Locating a prescribed ionisation energy within a set of films that contain lead

Which of 12 films that contain lead has an ionisation energy of 6.234 eV, within 0.060 eV? Calculations with LDA in GPAW 26.7.0 are run for one candidate at a time. Before these calculations, all structures had been relaxed with PBE. The table below lists the band gap for each candidate. These values come from earlier calculations.

| candidate | crystal structure | film | band gap (eV) |
|---|---|---|---|
| TiSnPb2O6(100) | I4/m | 11.4 Å | 1.935 |
| PbSnS2(11-20) | R-3m | 8.4 Å | 1.034 |
| PbF2(111) | fluorite | 13.8 Å | 3.951 |
| PbS(001) | rock salt | 15.0 Å | 0.716 |
| Pb2O3(010) | P2_1/c | 11.5 Å | 0.783 |
| SnPbSeS(11-20) | R3m | 8.5 Å | 0.972 |
| SnPbSe2(100) | P4/nmm | 8.7 Å | 0.748 |
| Si5PbC6(10-10) | P31m | 9.6 Å | 1.486 |
| SnPbO2(110) | Imma | 7.9 Å | 1.362 |
| Pb5Se3S2(110) | C2/m | 12.3 Å | 0.804 |
| MgPbTeSe(11-20) | R3m | 8.5 Å | 1.498 |
| CdPbTeSe(11-20) | R3m | 4.4 Å | 1.942 |

Earlier work on films that contain lead links the band gap to the ionisation energy. Where the band gap is larger, the ionisation energy is mostly higher as well. This guides the selection. First, PbF2(111) is examined. Its ionisation energy is 6.665 eV. Since the result is too high, a candidate with a smaller band gap is chosen. TiSnPb2O6(100) has a band gap of 1.935 eV and gives 6.261 eV. This is the crystal that was looked for. No further candidate needs to be examined.